**Finding the biaxial strain in the (100) plane that gives Si2SnO6 (C2) the in-plane stress I want**

To find the biaxial strain in the (100) plane at which Si2SnO6 (C2) has an in-plane stress of -0.63 GPa (within 0.10 GPa), I ran a series of PBEsol calculations with VASP 6.6.1. We can run the calculation at -2.4, -1.2, +1.2 and +2.4 % and at no other setting.

A first calculation at +1.2 % comes out at 0.64 GPa. Because more stretching needs more tensile stress, a result that is too high points toward -2.4 %. Running that setting gives -1.34 GPa. Following a linear estimate based on the last two runs, the target lies near -1.1 %. The nearest available choice, -1.2 %, gives -0.65 GPa. The run at -1.2 % gives -0.65 GPa, which satisfies the target, and the search ends after three runs.